At what share of Hf replaced by Zr is the bulk modulus of HfN (rock salt) 240.6 GPa, to within 1.0 GPa? We find out with PET-OMAD-S calculations in UPET. Runs are possible only at 0, 25, 50, 75 and 100 %.

The first try uses 0 % and yields 263.7 GPa. The opening run takes an extreme setting. Its value comes out too high, so only the settings on one side stay in play. Next is 50 %, which gives 255.1 GPa.

The result moves closer but still misses the target. A run further on, at 100 %, gives 240.0 GPa. This lies within the tolerance, so the search ends after three runs. Interpolation between the runs gives about 98.0 % for exactly 240.6 GPa.